We look for the strain along [001] under uniaxial stress that brings the minimum direct gap of Ga2Te5 (I4/m) to 1.407 eV, within 0.004 eV, using r2SCAN calculations in the unnamed code. Only the settings -2.4, -1.2, 0, +1.2 and +2.4 % are available for calculation.

At 0 %, the calculation returns 1.359 eV. That is too low, and one run does not show which way to go, so we try +2.4 %. It gives 1.316 eV. A straight line through the last two runs reaches the target at about -2.7 %. The nearest available setting is -2.4 %, and it gives 1.405 eV. That meets the target of 1.407 eV within the tolerance, so no further runs are needed.